The question is which of 10 crystals of four elements reaches a maximum zone-centre phonon frequency without LO shift of 773 cm⁻¹, within 10 cm⁻¹. Candidates are calculated one after another using SevenNet-0 in SevenNet.

Each candidate and its mean nearest-neighbour distance, computed earlier:

| candidate | structure | mean nearest-neighbour distance (Å) |
|---|---|---|
| Nb2WCN2 | P3m1 | 2.216 |
| Ba2SrZr3O9 | Cmmm | 2.286 |
| RbMgCuF4 | P4/mmm | 2.175 |
| Sr2CeWS6 | P4/mmm | 2.625 |
| ZrTiGe2O6 | P4/mmm | 2.107 |
| Si3Sn2Pb2C3 | R3m | 2.305 |
| Zr2HfNbO8 | P-4m2 | 2.074 |
| Na2TaNbS6 | R3 | 2.392 |
| CaHf2PbO6 | Pmm2 | 2.103 |
| SrZr2PbO6 | Pmm2 | 2.151 |

The choice follows earlier results for crystals of four elements: those with a larger mean nearest-neighbour distance mostly have a lower maximum zone-centre phonon frequency without LO shift.

CaHf2PbO6 is calculated first and gives 789 cm⁻¹. That is too high, so the next candidate should have a larger mean nearest-neighbour distance: SrZr2PbO6, with 2.151 Å, which gives 768 cm⁻¹. The search ends here, with this crystal as the answer.